The biaxial strain in the (0001) plane is varied until the mean nearest-neighbour distance of Ba3Nb2ZnO9 (P-3m1) equals 2.166 Å to within 0.002 Å. Each run is a calculation with PBE in the unnamed plane-wave code. Runs can be carried out at -2.4, -1.2, 0, +1.2 and +2.4 % only.

At 0 %, the starting point, the calculation returns 2.178 Å. With the value too high, the relation that stretching a crystal usually moves its atoms apart determines the side on which to continue. The run at −2.4 % returns 2.155 Å.

The straight line through the two latest results crosses the target at about −1.3 %. Accordingly, the next run is made at −1.2 %, the closest available setting. It gives 2.167 Å. As this lies within the tolerance, the search terminates here.